### Which pressure gives ZrO2 (P4_2/nmc) the required lattice parameter c

PBE calculations in CP2K 2026.2 locate the pressure that gives ZrO2 (P4_2/nmc) a lattice parameter c of 5.2829 Å, within 0.0050 Å. The available runs cover 0, 2.5, 5 and 7.5 GPa and no settings in between.

At 7.5 GPa, the first run yields 5.1768 Å. The current result is too low, and pressure usually shortens the lattice parameters. The search therefore tries 2.5 GPa next and obtains 5.2476 Å. The linear estimate from the last two runs puts the target near 0.0 GPa. We run the closest setting, 0 GPa, and get 5.2823 Å. This lies within the tolerance around the target of 5.2829 Å, so the search stops after three runs.